At which biaxial strain in the (100) plane does the minimum direct gap of AlInCu2O4 (Imm2) come to 1.26 eV, within 0.01 eV? This is determined from LDA calculations carried out in CP2K. The crystal structures used here had previously been relaxed with PBEsol. The available runs are restricted to -3, -2, -1 and 0 %, and no intermediate settings can be computed.

Starting at -1 %, the calculation returns 1.10 eV. The value falls short of the target. Since one run does not indicate the direction of change, a second calculation is made at -2 %. It gives 1.18 eV.

From a linear estimate based on the last two runs, the target lies at about -3.0 %. The next run is therefore made at -3 %, the nearest available setting, and gives 1.26 eV. The target, 1.26 eV, is thus reached within the tolerance after three runs.